**Screening crystals that contain titanium for a target formation energy**

There are 15 crystals that contain titanium. We need one with a formation energy of -3.4443 eV/atom within 0.1000 eV/atom. Each candidate is run separately with LDA in VASP 6.6.1.

Volume per atom for each candidate, known from earlier calculations:

| candidate | structure | volume per atom (Å³) |
|---|---|---|
| Ti3Cu2Ag | Pmmn | 14.217 |
| Ti3Ir3Si2Ge | P-62m | 14.374 |
| TiTaAl6 | Cmmm | 15.264 |
| BaCaTi2O6 | Fm-3m | 11.762 |
| HfTiNbN3 | P3m1 | 10.217 |
| BaSrTi2O6 | P4mm | 11.907 |
| Hf3TiO8 | P-4m2 | 10.248 |
| ZrTiPb2O6 | Pmm2 | 13.202 |
| TiTaRu2 | P4/mmm | 14.494 |
| LaYTi2O6 | P-3m1 | 12.892 |
| Sr2TiSnO6 | I4/m | 12.186 |
| SrCaZrTiO6 | I-4 | 12.048 |
| Sr2ZrTiO6 | P4mm | 12.736 |
| HfTi3Ge2 | I4mm | 16.113 |
| Ti4NbN5 | R-3m | 9.358 |

Guide for the choice: among crystals that contain titanium, a larger volume per atom has mostly come with a higher formation energy in earlier results.

1. Ti3Ir3Si2Ge is calculated first and gives -0.9032 eV/atom.
2. Too high. Next is a crystal with a smaller volume per atom: Hf3TiO8, at 10.248 Å³. It gives -3.7978 eV/atom.
3. Too low. Next is a crystal with a larger volume per atom: BaCaTi2O6, at 11.762 Å³. It gives -3.5045 eV/atom.

This crystal fits the target -3.4443 eV/atom. The search ends here, after three runs.